This section identifies which of 14 crystals that contain chromium has a density of 6.6 g/cm³, within 0.4 g/cm³. The density is calculated for one candidate at a time with PBE in CP2K.

For each candidate, the mean atomic mass is available in advance:

| candidate | mean atomic mass (u) |
|---|---|
| Cr3Mo3Si2 (R32) | 63 |
| CrW3C2N2 (Fmm2) | 82 |
| CrWMo2N4 (P-3m1) | 60 |
| TaCrH (Amm2) | 78 |
| CrW7 (C2/m) | 167 |
| HfTiCrN3 (I4mm) | 53 |
| MnCrSe2 (P4/mmm) | 66 |
| Ta2CrSi6 (C222) | 65 |
| CrP (Pnma) | 41 |
| CrTe (NiAs type) | 90 |
| K3Cr2CuO8 (P-3m1) | 29 |
| CrCu2SnS4 (I-42m) | 53 |
| Cr3Si (Pm-3n) | 46 |
| CrN (rock salt) | 33 |

For crystals that contain chromium, previous results show a higher density in most cases where the mean atomic mass is higher. This relation directs the search.

CrWMo2N4 is taken first and gives 10.3 g/cm³. Since the result is too high, CrN is chosen next for its lower mean atomic mass (33 u). Its calculation yields 6.0 g/cm³. The last two results, taken on a straight line, point to a mean atomic mass of about 37 u. The closest remaining crystal, CrP with 41 u, gives 5.7 g/cm³. The result for CrP moved away from the target, contrary to the rule of thumb, so the mean atomic mass does not determine the outcome alone. The search continues. Since the result is too low, HfTiCrN3 is chosen next for its higher mean atomic mass (53 u). Its calculation yields 8.7 g/cm³. Following a straight line through the two most recent results leads to a mean atomic mass near 45 u. The next candidate is therefore Cr3Si, at 46 u, giving 6.6 g/cm³. This crystal is therefore the one sought, and the search ends.